At which pressure does the melting point of LiBr (rock salt) reach 1059 K, to within 20 K? Calculations with r2SCAN in VASP 6.6.1 answer the question. A machine-learned potential gave a first melting point, which was then corrected to r2SCAN. The available runs cover 0, 0.5, 1 and 1.5 GPa and nothing in between.

A first run at 0.5 GPa returns 863 K. The value is below the target. One point gives no direction, so we try 1 GPa next and get 989 K. A linear estimate from the last two results points to about 1.28 GPa. We run the nearest available setting, 1.5 GPa, and get 1061 K. This lies close enough to the target to end the search.